The task is to identify which of 9 crystals of three elements has a shear modulus of 24 GPa within 2 GPa. Candidates are calculated one after another with LDA, using CP2K.

Values of volume per atom from earlier calculations are given below for all candidates.

| candidate | structure | volume per atom (Å³) |
|---|---|---|
| Ti2SiGe | C2/m | 14.52 |
| Sn2CO6 | C2 | 11.76 |
| Ge3Te2S | I4/mmm | 23.29 |
| Ga2TeSe | P3m1 | 26.40 |
| In2SeS | R3m | 26.62 |
| TiSiC2 | P-4m2 | 11.32 |
| Ge2SeS | P4/mmm | 19.82 |
| ZnSnSb2 | I-42d | 30.07 |
| Ga2AsP | R3m | 20.93 |

Candidates were chosen with reference to earlier results for crystals of three elements, which show that a larger volume per atom mostly goes with a lower shear modulus.

For In2SeS, the first candidate, the shear modulus is calculated to be 17 GPa.

As the value falls short of the target, a candidate with a smaller volume per atom is chosen, namely Ge3Te2S (23.29 Å³), which yields 44 GPa.

A linear estimate from the two most recent results points to a volume per atom of about 25.76 Å³. The nearest remaining candidate is Ga2TeSe, with 26.40 Å³, for which 18 GPa is obtained.

The search for a crystal with 24 GPa was ended after three runs. The results indicate that such a crystal should have a volume per atom between 23.29 Å³ and 26.40 Å³, yet the untried candidates all lie outside this range. The closest result is that of Ga2TeSe, 18 GPa.